# Adjusting the biaxial strain in the (001) plane until ZrHf2SiO8 (I-4m2) has the required strain normal to the plane

I looked for the biaxial strain in the (001) plane at which the strain normal to the plane of ZrHf2SiO8 (I-4m2) hits 1.014 % (tolerance 0.100 %), using PBEsol in VASP. Runs are only available at -1.5, -0.75, +0.75 and +1.5 %.

Starting at +1.5 %: -0.952 %. A crystal that is stretched in a plane usually gets thinner across it. With the current value too low, that points to -0.75 %, and the run there gives 0.512 %. Drawing a straight line through the last two results gives about -1.52 %. At -1.5 %, the closest setting, the result is 1.049 %. That is close enough, so the search stops after three runs.